**Searching crystals that contain selenium for a given formation energy**

Out of 10 crystals that contain selenium, which one has a formation energy of -0.8867 eV/atom, to within 0.0300 eV/atom? I calculated the candidates one by one with PBEsol in VASP. The mean atomic mass is already known for every candidate, as listed below.

<table>
<tr><th>candidate</th><th>mean atomic mass (u)</th></tr>
<tr><td>Cd3PbSe4 (R3m)</td><td>107.5</td></tr>
<tr><td>AuSbTeSe (R3m)</td><td>131.3</td></tr>
<tr><td>Zr2HfNbSe8 (Pmm2)</td><td>90.5</td></tr>
<tr><td>CuBiTeSe (R3m)</td><td>119.8</td></tr>
<tr><td>Zn2Cd2TeSe3 (Pm)</td><td>90.0</td></tr>
<tr><td>Sc3AgAs2Se2 (P-4m2)</td><td>68.8</td></tr>
<tr><td>Si3SnSe8 (P-4)</td><td>69.6</td></tr>
<tr><td>PtSe (zinc blende)</td><td>137.0</td></tr>
<tr><td>Hg2Pb2Te3Se (Pm)</td><td>159.7</td></tr>
<tr><td>Zn2PbTe2Se (Imm2)</td><td>112.0</td></tr>
</table>

To choose the next candidate, it helps that for crystals that contain selenium a higher mean atomic mass has mostly gone with a higher formation energy in earlier results. For the first calculation I took Hg2Pb2Te3Se. The result is -0.2222 eV/atom. Too high, so the next choice is Cd3PbSe4, whose mean atomic mass is lower at 107.5 u. The result is -0.4722 eV/atom. This is too high. Going to a lower mean atomic mass leads to Si3SnSe8, at 69.6 u, which gives -0.3730 eV/atom. Si3SnSe8 does not follow the rule of thumb: its result is further from the target. So other factors besides the mean atomic mass play a role. Since the result is too high, I moved to a crystal with a lower mean atomic mass, namely Sc3AgAs2Se2 (68.8 u), which gives -0.8683 eV/atom. This crystal matches the target within tolerance, which ends the search.